### Finding the strain along [100] under uniaxial stress that gives MnFeNiPt (Pmmm) a wanted Fermi velocity

At which strain along [100] under uniaxial stress does the Fermi velocity of MnFeNiPt (Pmmm) reach 3.00 ×10⁵ m/s, within 0.01 ×10⁵ m/s? We answer this with PBE calculations in FLEUR. Only the settings -3, -1.5, 0, +1.5 and +3 % are available for runs.

A first run at -3 % gives 3.07 ×10⁵ m/s. The first result, taken at an end of the range, was too high. That leaves settings on one side only, so we go on with 0 %, which yields 3.02 ×10⁵ m/s. Draw a straight line through the last two results: it hits the target near +1.2 %. The nearest setting we can use is +1.5 %, and it gives 3.00 ×10⁵ m/s. That is close enough to the target of 3.00 ×10⁵ m/s, and we are done after three runs.